Runs with SevenNet-0 in SevenNet search for the share of As replaced by Sb that brings the lattice parameter b of GaIn4As5 (Imm2) to 21.60 Å, within 0.08 Å. The available settings are 0, 40, 60, 80 and 100 %, and nothing in between can be run.

Starting at 40 % yields 22.29 Å. Above target. A second run at 80 % is needed to see the direction, and it gives 22.97 Å.

Moving that way was a mistake. A run at 0 %, on the other side, yields 21.63 Å. Here the search ends, since the result is within the tolerance.